Runs with PBE in VASP 6.6.1 are used to determine the strain along [0001] under uniaxial stress at which ZnS (wurtzite) has a minimum direct gap of 2.105 eV, within 0.004 eV. Calculations are available only at -0.5, 0, +0.5 and +1 %.

The initial calculation, at 0 %, returns 2.078 eV. This lies below the target. To establish the direction, a second run is carried out at -0.5 %, which gives 2.105 eV. As this is within the tolerance around the target, the search ends.